The task is to find, among 8 crystals that contain titanium, a crystal whose bulk modulus is 148.65 GPa within 7.00 GPa. Each candidate is calculated in turn with MACE-MPA-0, using MACE 0.3.16.

Previous calculations supply the volume per atom for all candidates. They are collected in the following table.

| candidate | structure | volume per atom (Å³) |
|---|---|---|
| ZrTiSe3S | Amm2 | 24.1 |
| Ba2HfTiO6 | P4/mmm | 14.0 |
| Zr3Ti3CrN7 | Cm | 10.7 |
| LiTi2Te4 | spinel | 27.7 |
| Hf3TiB4 | Cmmm | 13.7 |
| TiTaMo10 | I4/mmm | 15.9 |
| TiZn2Pt | Heusler | 14.7 |
| YZr2Ti | P3m1 | 23.6 |

Earlier results hold a useful trend for crystals that contain titanium. Their bulk moduli mostly fall as their volumes per atom rise, so a larger volume per atom points to a lower bulk modulus, and this guides the choice.

1. The calculation for ZrTiSe3S, the first candidate, gives 59.55 GPa.
2. The result is too low. With a smaller volume per atom of 14.7 Å³, TiZn2Pt is next and gives 140.38 GPa.
3. Joining the last two results by a straight line gives a volume per atom of about 13.7 Å³. Among those left, Hf3TiB4, at 13.7 Å³, is nearest. Its result is 183.25 GPa.
4. The result is too high. With a larger volume per atom of 14.0 Å³, Ba2HfTiO6 is next and gives 162.94 GPa.

The search ends without a match. From the results so far and the rule that guided the search, the wanted crystal should have a volume per atom between 14.0 Å³ and 14.7 Å³. None of the untried candidates falls in that range. The closest result is that of TiZn2Pt, with 140.38 GPa.